A density of 16.03 g/cm³, within 0.03 g/cm³, was sought for ZnAu4 (R-3m) by varying the biaxial strain in the (0001) plane. All runs were performed with MACE-MPA-0 in MACE. Results can be obtained at -2.4, -1.2, 0, +1.2 and +2.4 %, and at no other settings.

The search was begun at 0 %, where 16.17 g/cm³ was obtained.

The result up to this point was too high. This, together with the fact that stretching a crystal usually lowers its density, led to +1.2 % being calculated next, and 16.02 g/cm³ was obtained.

The target of 16.03 g/cm³ was thus met within the tolerance, and no further runs were made.